For BaCaTi2O6 (Pmm2), the biaxial strain in the (100) plane is sought at which the strain normal to the plane amounts to -0.823 %, with a tolerance of 0.200 %. Calculations with PBEsol in the unnamed code serve to find it. The settings open to calculation are restricted to -2.4, -1.2, +1.2 and +2.4 %.

The first run, at +2.4 %, gives -1.486 %. The value obtained so far is too low. Since a crystal that is stretched in a plane usually gets thinner across it, the next run is made at -1.2 %, which gives 0.776 %. If the last two runs are joined by a straight line, the target is reached at about +1.3 %. The nearest setting that can be used is +1.2 %, where the value is -0.760 %. This value lies within the tolerance of the target, so the search is concluded after three runs.